## Solving for the share of Pb replaced by Sr at which PbF2 (fluorite) reaches a target linear thermal expansion coefficient at 300 K

The question is at which share of Pb replaced by Sr the linear thermal expansion coefficient at 300 K of PbF2 (fluorite) reaches 17.67 ×10⁻⁶/K. A tolerance of 0.40 ×10⁻⁶/K is allowed. Calculations with PBEsol in VASP answer it. We can run the calculation at 0, 25, 50, 75 and 100 %, and at no other setting.

A run at 75 % comes first. It returns 18.82 ×10⁻⁶/K.

The value is too high. With one run, the direction is unclear. We add a run at 100 %, with result 17.67 ×10⁻⁶/K. The target of 17.67 ×10⁻⁶/K is met within the tolerance. The search stops here.